# Screening crystals that contain manganese for a given mean nearest-neighbour distance

Using PBEsol in Quantum ESPRESSO, we calculate the mean nearest-neighbour distance of 15 crystals that contain manganese one by one until a value of 2.3891 Å, within 0.0300 Å, is found. Below, each candidate is listed with its known mean atomic mass.

\begin{tabular}{lr}
\hline
candidate & mean atomic mass (u) \\
\hline
Cs2MnH5F (I4mm) & 38.3 \\
Mn3NiAs (P4/mmm) & 59.7 \\
Mn3Co3Ni2N2 (Pmmm) & 48.7 \\
Mn2NiCuSb2 (R3m) & 79.3 \\
Y2Mn2O7 (Fd-3m) & 36.3 \\
Mn3ZnN (Pm-3m) & 48.8 \\
Mn3AlNi4 (Im-3m) & 53.3 \\
MnFe2Ni6Pt3 (Pmm2) & 92.0 \\
VMn (WC type) & 52.9 \\
K4Na2MnCl8 (I4/mmm) & 36.1 \\
MnPb (CsCl type) & 131.1 \\
MnFe3 (P4/mmm) & 55.6 \\
MnFeNi2 (I-4m2) & 57.0 \\
MnFeCo2 (Imm2) & 57.2 \\
Mn9Cu3CN2 (P-3m1) & 48.3 \\
\hline
\end{tabular}

Among crystals that contain manganese, a higher mean atomic mass mostly goes with a larger mean nearest-neighbour distance, according to earlier results. The search uses this trend.

1. Mn3ZnN is calculated first and gives a mean nearest-neighbour distance of 2.0178 Å.
2. To raise the result, we select Mn2NiCuSb2, with a higher mean atomic mass of 79.3 u. Its value is 2.5278 Å.
3. The linear estimate from the last two results places the target near a mean atomic mass of 71.0 u. The closest remaining candidate is Mn3NiAs, at 59.7 u, which yields 2.3595 Å.

This crystal is therefore the one sought, found after three runs.